Search for a target volume per atom among crystals of three elements

Which of 11 crystals of three elements has a volume per atom of 23.2 Å³, within 0.8 Å³? To answer this, the volume per atom is calculated for one candidate at a time with MACE-MPA-0 in MACE. The table below gives the mean atomic mass of each candidate, which is available in advance.

| candidate | structure | mean atomic mass (u) |
|---|---|---|
| Sc3AlN | Pm-3m | 35 |
| SnPbTe2 | R-3m | 145 |
| ScInO3 | Pna2_1 | 42 |
| CdPbTe2 | C2/m | 144 |
| Al4CuPt3 | R3 | 95 |
| LaInAu | P-62m | 150 |
| BaCuO2 | Pmma | 58 |
| CrPO4 | Cmcm | 24 |
| VGaO4 | Pmc2_1 | 31 |
| Mg4CuO5 | R-3m | 24 |
| NdCuSn | P6_3mc | 109 |

Previous results show a trend within crystals of three elements: a higher mean atomic mass mostly goes with a larger volume per atom. The search uses this to choose. As a starting point, LaInAu is calculated, giving a volume per atom of 26.0 Å³. Too high a result leads to CdPbTe2, a candidate with a lower mean atomic mass (144 u). The calculation gives 32.0 Å³. The result for CdPbTe2 moved away from the target, against the rule of thumb, so the mean atomic mass is not all that determines the outcome. The search continues. Since the result exceeds the target, the next candidate is Al4CuPt3, with a lower mean atomic mass of 95 u. Its result is 14.4 Å³. Joining the last two results by a straight line gives a mean atomic mass of roughly 120 u for the target. With a mean atomic mass of 109 u, NdCuSn is the closest of those left, and its result is 23.5 Å³. In total four runs were needed to find the crystal that was looked for.